Which of 8 crystals of three elements gives an effective hole mass of 0.302 mₑ? We accept results within 0.020 mₑ. Calculations use MS-B86bl in VASP, one candidate at a time.

The minimum direct gap of every candidate is already known from earlier calculations. Here they are.

```
candidate  structure  minimum direct gap (eV)
Si3SnO8         Pmmm                      3.4
Al6SbP5         P3m1                      0.8
CaSiAs2        I-42d                      1.8
Zn3Te2Se        Imm2                      1.3
Sr3SeS2        P-3m1                      3.3
Ca3SeS2        P-3m1                      3.4
LiNbS3           R3c                      1.3
Ba3SeS2        P-3m1                      2.7
```

For crystals of three elements, earlier results link minimum direct gap and effective hole mass. A larger minimum direct gap usually means a larger effective hole mass. The choice follows that link. We start with Ba3SeS2. The result is 0.706 mₑ. The result is above the target. The next candidate should have a smaller minimum direct gap. We take CaSiAs2, whose minimum direct gap is 1.8 eV, and get 0.309 mₑ. This is the crystal the search was after. It took two runs to find it.